Which of the crystals of three elements reaches a target band gap

Candidates from a set of 11 crystals of three elements are calculated one at a time with PBE0@PBE in GPAW, until one shows a band gap of 4.499 eV within 0.200 eV. We use crystal structures that were previously relaxed with PBE. The table below lists the mean atomic mass of each candidate, which is known beforehand.

| candidate | mean atomic mass (u) |
|---|---|
| MgCd3Se4 (P3m1) | 84.68 |
| BaSrO2 (P4/mmm) | 64.24 |
| In4AsP3 (Amm2) | 78.39 |
| Al3Ga2As5 (Imm2) | 59.50 |
| CdSnO3 (R-3) | 55.82 |
| SrClF (P4/nmm) | 47.36 |
| Zn5HgTe6 (P3m1) | 107.76 |
| Si3GeO8 (P2/m) | 23.74 |
| Zn2SiO4 (I-42d) | 31.83 |
| HfSnO4 (Pnc2) | 60.20 |
| HfSi3O8 (Immm) | 32.56 |

Earlier results for crystals of three elements show that those with a higher mean atomic mass mostly have a smaller band gap, and this trend guides the choice among the candidates.

The search begins with SrClF, which yields 8.142 eV. Since the result is too high, the next candidate has a higher mean atomic mass. For MgCd3Se4 (84.68 u), we obtain 2.369 eV. A linear estimate from the last two points suggests a mean atomic mass near 70.91 u. The closest remaining candidate is BaSrO2, at 64.24 u, giving 4.552 eV. The result identifies this crystal as the one sought.